### Reflectance at 589 nm among crystals of four elements

We search 9 crystals of four elements for a reflectance at 589 nm of 24 %, within 1 %, calculating one candidate at a time with mTASK in VASP 6.6.1. Structural relaxation was done separately, with r2SCAN, before these calculations. For each candidate, the minimum direct gap from earlier calculations is given in the table.

```
candidate    structure  minimum direct gap (eV)
CaMg2SbN        P4/mmm                      1.2
SrCaZr2O6       P4/mmm                      5.0
CaMg2PN         P4/mmm                      1.7
Sc2In2P3F3          C2                      1.6
SrCaSn2O6       P4/mmm                      3.2
CaMg2BiN        P4/mmm                      0.9
Ga2TeSeS            Cc                      3.2
CaMg2AsN        P4/mmm                      1.4
Sc2In2Sb3F3         C2                      0.4
```

For crystals of four elements, earlier results indicate that the reflectance at 589 nm is mostly lower where the minimum direct gap is larger. The choice of candidates follows this. For the first candidate, CaMg2SbN, the reflectance at 589 nm comes out as 26 %. This lies above the target. With its larger minimum direct gap of 1.6 eV, Sc2In2P3F3 is calculated next and gives 24 %. With a result inside the tolerance, this is the crystal sought, found after two runs.